Goal: the share of Sb replaced by Ge at which Sb (R-3m) has a lattice parameter c of 12.020 Å, within 0.003 Å. Calculations with MACE-MPA-0 in MACE. Choice of setting is restricted to 0, 3.12, 6.25 and 12.5 %.

First run at 3.12 %: 12.029 Å. Too high. A second run at 12.5 % shows which way to go. It gives 11.978 Å. Between 3.12 % and 12.5 % the target is crossed. Next 6.25 %, giving 12.019 Å. That meets the target of 12.020 Å within tolerance after three runs. Search complete.